**Looking through crystals that contain magnesium for a target minimum direct gap**

Among 13 crystals that contain magnesium, one with a minimum direct gap of 5.483 eV, within 0.200 eV, is wanted. The calculations are done with HSE06@PBE in GPAW, candidate by candidate. The crystal structures were relaxed beforehand with PBE, a different method from the one used for these calculations. Here are the candidates with their mean atomic mass, which is known in advance.

\begin{tabular}{lrr}
\hline
candidate & structure & mean atomic mass (u) \\
\hline
YMgGaO4 & I4mm & 35 \\
Mg4Te3S & P-4m2 & 64 \\
MgCdS2 & P3m1 & 50 \\
Y2MgTe4 & P-6m2 & 102 \\
Mg2SiGeO6 & Cm & 25 \\
MgCN2 & R-3m & 16 \\
NaMgAs & P6\_3/mmc & 41 \\
Mg3ZnO4 & Pmmm & 25 \\
MgZn2O3 & Imm2 & 34 \\
KMgSb & P4/nmm & 62 \\
Na2MgSi2O6 & R-3 & 20 \\
Mg3HgS4 & Cm & 50 \\
MgF2 & Pa-3 & 21 \\
\hline
\end{tabular}

The choice of candidate is guided by earlier results for crystals that contain magnesium, in which a higher mean atomic mass mostly came with a smaller minimum direct gap. A first calculation for MgZn2O3 gives 3.143 eV. Too low. The next choice is MgCN2, with a lower mean atomic mass of 16 u, and it yields 5.777 eV. From a linear estimate, a mean atomic mass of about 18 u should hit the target. Of the remaining crystals, Na2MgSi2O6 is closest at 20 u, and its result is 5.398 eV. That is close enough to 5.483 eV, and the search among the crystals is complete.